The aim was to find the pressure at which the density of TiVMoN3 (P3m1) reached 7.21 g/cm³ within 0.01 g/cm³. This was determined from PBEsol calculations in VASP 6.6.1. The grid of settings comprised 0, 2, 4 and 6 GPa only.

Starting at 0 GPa, we obtained 7.13 g/cm³.

The result was too low. It is known that pressure raises the density. The search therefore moved to 2 GPa, and this run gave 7.17 g/cm³.

A linear estimate from the last two runs placed the target near 4.0 GPa, so the next run was made at 4 GPa, the closest available setting. It gave 7.21 g/cm³.

With this result inside the tolerance, the search ended.